A target electron affinity among films that contain aluminium

This workflow searches 12 films that contain aluminium for one whose electron affinity equals 3.12 eV to within 0.05 eV, calculating candidates one after another with PBE0@PBE in GPAW 26.7.0. These calculations start from structures relaxed in a preceding step with r2SCAN.

Earlier calculations already provide the band gap for every candidate, and these values are collected in the following table.

```
candidate,crystal structure,film,band gap (eV)
Al3As2P(010),Imm2,11.9 Å,2.42
Al2GaInSbAs3(010),Cm,10.4 Å,2.04
AlGa4InN6(010),Cm,9.8 Å,3.58
Ga3AlAs4(11-20),P3m1,4.0 Å,3.27
Al2GaAs3(11-20),P3m1,10.1 Å,2.10
AlAs(110),zinc blende,8.0 Å,2.49
AlIn2AsP2(010),Cm,4.1 Å,3.27
Al2SiGeO7(010),Cm,7.8 Å,5.55
Al2O3(11-20),R3m,10.6 Å,5.93
Al2Si2O7(001),C2/c,8.8 Å,7.19
Al2InBP4(11-20),P3m1,3.8 Å,2.67
InAlSb2(11-20),P3m1,4.5 Å,2.73
```

Among films that contain aluminium, earlier results show that those with a larger band gap mostly have a smaller electron affinity. This guides the choice of the next candidate.

The search starts with AlIn2AsP2(010), and the calculation gives 3.01 eV. The result falls short of the target, so the search moves to InAlSb2(11-20), whose band gap of 2.73 eV is smaller. It gives 3.16 eV. This crystal satisfies the target within the tolerance, which ends the search after two runs.